This search finds the strain along [1-100] under uniaxial stress that brings the minimum direct gap of Al2GaInO6 (R3) to 3.003 eV, with a tolerance of 0.020 eV. All runs were done with PBE in VASP. Only the settings 0, +1.5, +3 and +4.5 % can be used here, so any value in between has to be judged from these runs.

Starting at 0 %, we obtain 3.127 eV.

Starting from an extreme setting, the first result was too high. Settings on that side are exhausted by definition, so we move inward to +1.5 %. The result there is 3.049 eV.

A straight line through the last two runs reaches the target at about +2.4 %. The nearest available setting is +3 %, which gives 2.952 eV.

Between the neighbouring settings +1.5 % and +3 % the result passes through the target of 3.003 eV, but neither setting lands inside the tolerance. The best available is +1.5 %, giving 3.049 eV. A straight-line estimate places the crossing near +2.2 %.